This search runs through 13 crystals that contain germanium one by one. It stops at a Debye temperature of 250 K, within 10 K. All calculations use PBEsol in the unnamed code. Earlier calculations supply the mean nearest-neighbour distance for each candidate. The table below gives them.

| candidate | mean nearest-neighbour distance (Å) |
|---|---|
| W5Ge3 (P6_3/mcm) | 2.549 |
| Ge2TeSe (Pm) | 2.681 |
| Zr4Si7Ge (Cm) | 2.576 |
| LaTaSiGeO8 (I-4m2) | 1.788 |
| RuGe2 (I4/mcm) | 2.544 |
| Si2Ge3SnN8 (Pm) | 1.799 |
| ZrHfGe2O8 (Cm) | 1.866 |
| Ti4Pt4Si3Ge (P-43m) | 2.526 |
| TaWSi2Ge2 (P4mm) | 2.660 |
| SrCdGe (P-6m2) | 2.895 |
| Ge7Sn (Cm) | 2.474 |
| Si3Ge (P-4m2) | 2.367 |
| GeC (P3m1) | 1.975 |

For crystals that contain germanium, mean nearest-neighbour distance and Debye temperature tend to move in opposite directions. Earlier results show a larger mean nearest-neighbour distance mostly paired with a lower Debye temperature. This steers the choice.

1. The search starts with TaWSi2Ge2. The result is 514 K.
2. Too high. SrCdGe, with a larger mean nearest-neighbour distance of 2.895 Å, comes next. It yields 241 K.

This crystal fits the requirement. No further candidates are needed.